At which biaxial strain in the (0001) plane does the density of CrMoSe2S2 (P3m1) reach 5.54 g/cm³, within 0.01 g/cm³? Calculations with rev-vdW-DF2 in VASP 6.6.1 answer this. Each run must use one of the following settings: -2.4, -1.2, 0, +1.2 and +2.4 %.

Run 1 at -1.2 %: 5.62 g/cm³.

With the value too high, the search moves toward 0 % because stretching a crystal usually lowers its density. That run gives 5.54 g/cm³.

The result lies within the tolerance of the target, and the search stops after two runs.